The aim was to find which of 9 crystals that contain niobium had a Young's modulus of 600.0 GPa, within 9.0 GPa. The Young's modulus was calculated for one candidate at a time with PBE in the unnamed code. Values of the volume per atom from earlier calculations are given below for all candidates.

```
candidate	volume per atom (Å³)
Ba2ZrNbO6 (P4/mmm)	14.56
NbAs (WC type)	17.72
ZrNbCN (P4mm)	11.80
Ta3NbN4 (C2)	10.93
Sc2TaNbO8 (P2)	11.90
TiNb (Cmmm)	17.59
BaNbO3 (cubic perovskite)	14.00
TiNbMo2 (Imm2)	16.44
HfNb3C2N2 (P-6m2)	11.25
```

For crystals that contain niobium, a larger volume per atom had mostly gone with a lower Young's modulus in earlier results, and this was used to decide which candidate to try.

1. TiNbMo2 came first and gave a Young's modulus of 177.8 GPa.
2. Too low, so the search moved to a smaller volume per atom, choosing Ta3NbN4 at 10.93 Å³. It gave 593.8 GPa.

The crystal sought had been found, after two runs.